# Finding the strain along [100] under uniaxial stress at which Co4Cu (Cm) has a desired volume per atom

This study addressed the strain along [100] under uniaxial stress required for a volume per atom of 11.08 Å³ in Co4Cu (Cm), within 0.01 Å³. The volume per atom was calculated with SevenNet-0 using SevenNet 0.13.0. Only the settings -3, -2, -1 and 0 % were available for the calculations.

The search began at 0 %, which gave 11.14 Å³. The value obtained so far was too high. Since stretching a crystal usually gives it more volume, the search moved to −1 %, which gave 11.11 Å³.

A linear estimate based on the last two runs gave about −2.0 %, and the next calculation was made at the nearest setting, −2 %. It gave 11.07 Å³. This value fell within the tolerance, so the search was concluded after three runs.

All runs described above are listed below in the order in which they were carried out.

```
strain (%)  volume per atom (Å³)
0                          11.14
−1                         11.11
−2                         11.07
```